Setting the minimum direct gap of Ga2CuAuO4 (P-6m2) through the choice of pressure

Which pressure gives Ga2CuAuO4 (P-6m2) a minimum direct gap of 1.514 eV, within 0.020 eV? Runs with PBEsol in VASP settle it. You can run the calculation at 0, 3, 6 and 9 GPa, but at no other setting.

At 0 GPa, the first result is 1.378 eV. The first run used an end setting of the range and its result was too low, so only settings on one side remain. The next is 3 GPa, which gives 1.473 eV. The target is still not reached after a step in the right direction, so the next run is at 9 GPa: 1.643 eV. The target falls between the values at 3 GPa and 9 GPa. The run at 6 GPa, between the two, gives 1.561 eV. Neither 3 GPa nor 6 GPa, two neighbouring settings, gives a result within the tolerance, although 1.514 eV lies between their results. 3 GPa comes closest with 1.473 eV. The interpolated setting is about 4.4 GPa.